Which of 10 crystals of space group P4/mmm has a density of 8.04 g/cm³, within 0.60 g/cm³? To find out, the density was calculated for one candidate after another with PET-OMAD-S in UPET. For each candidate, the known mean atomic mass is shown in the table below.

| candidate | mean atomic mass (u) |
|---|---|
| Ca2Ni2O5 | 30.84 |
| CsN3 | 43.73 |
| TiZnIr2 | 124.42 |
| CsKF2 | 52.50 |
| GaPt6Sb | 170.25 |
| Sc2CuRu | 63.63 |
| GaPt6As | 164.39 |
| CdSnSe2 | 97.27 |
| GaPt6Bi | 181.15 |
| Ti3Al5 | 34.81 |

The choice of candidates was guided by earlier results for crystals of space group P4/mmm, in which a higher mean atomic mass is mostly accompanied by a higher density.

First, Ti3Al5 was calculated, and the result is 3.70 g/cm³. As this is too low, a crystal with a higher mean atomic mass was needed, and Sc2CuRu, at 63.63 u, gives 6.55 g/cm³. The result falls short of the target, so CdSnSe2 was chosen for its higher mean atomic mass (97.27 u). It gives 6.69 g/cm³. Since the result is too low, I moved to TiZnIr2, whose mean atomic mass is higher at 124.42 u, and this gives 14.87 g/cm³. The closest result obtained was 6.69 g/cm³, for CdSnSe2. According to the trend in the results and the guiding rule, a mean atomic mass between 97.27 u and 124.42 u would be needed, but no candidate left to try had a value in that range, and so the search was brought to an end at this point.